**Determination of the biaxial strain in the (001) plane yielding a specified volume per atom for GaP (zinc blende)**

For GaP (zinc blende), the biaxial strain in the (001) plane that brings the volume per atom to 20.42 Å³ within 0.03 Å³ was sought through calculations with PBEsol in VASP. Only the values -1.5, -0.75, 0, +0.75 and +1.5 % can be sampled in the calculations.

The search was begun at +0.75 %, where 20.24 Å³ was obtained. Because stretching a crystal usually gives it more volume, a value that is too low indicates on which side the next setting should lie. Accordingly, +1.5 % was tried, with a result of 20.40 Å³. The value agrees with the target of 20.42 Å³ within the tolerance, and the search was therefore stopped after two runs.